Which of 16 films with (001) faces has an electron affinity of 3.96 eV, within 0.10 eV? The electron affinity is calculated with PBEsol in GPAW for one candidate at a time. The table below lists the band gap of each candidate, taken from calculations made earlier.

| candidate | crystal structure | film | band gap (eV) |
|---|---|---|---|
| NaH(001) | rock salt | 9.6 Å | 3.189 |
| CdSnO3(001) | C2/m | 21.1 Å | 0.859 |
| SiGeN2O(001) | P2_1 | 9.6 Å | 2.700 |
| TaAlO4(001) | C2/m | 12.3 Å | 3.819 |
| TaInO4(001) | – | 8 Å, O at the surface | 2.601 |
| YN(001) | rock salt | 7.3 Å | 0.231 |
| MgZn2O3(001) | Immm | 18.0 Å | 0.963 |
| SiGe2(001) | C2/c | 6.5 Å, H-capped | 1.098 |
| LiCl(001) | rock salt | 12.8 Å | 5.909 |
| NaBF4(001) | Cmcm | 13.7 Å | 7.709 |
| ScTaO4(001) | P2/c | 5.1 Å | 2.912 |
| Ta2SbN5(001) | – | 10 Å, Sb at the surface | 0.562 |
| BaZrS3(001) | Pnma | 3.5 Å | 0.624 |
| Sr2TiO4(001) | I4/mmm | 6.3 Å | 1.934 |
| NbInO4(001) | P2/c | 10.3 Å | 2.693 |
| BaO2(001) | I4/mmm | 13.5 Å | 2.099 |

For films with (001) faces, previous results indicate that the electron affinity is mostly smaller where the band gap is larger. The search uses this to select candidates.

First, TaAlO4(001) is calculated. Its electron affinity comes out as 3.08 eV. Since the value is too low, TaInO4(001) is chosen next for its smaller band gap of 2.601 eV. It yields 4.02 eV. It is thus the crystal that was looked for.